We want to find the strain along [100] under uniaxial stress at which the mean nearest-neighbour distance of Ga4Sb2AsP (P1) comes to 2.502 Å, to within 0.001 Å, using PET-OMat-S calculations in UPET. Only the settings 0, +0.75, +1.5 and +2.25 % are available for runs.

At 0 %, the starting point, the result is 2.494 Å. Our current value was too low. Physics helps here: stretching a crystal usually moves its atoms apart. That fixes the side of the next setting, +0.75 %, and the run there gave 2.498 Å.

A linear estimate from the two most recent runs gives about +1.50 %. The nearest available setting is +1.5 %, which yields 2.502 Å. That meets the target of 2.502 Å within the tolerance, which ends the search after three runs.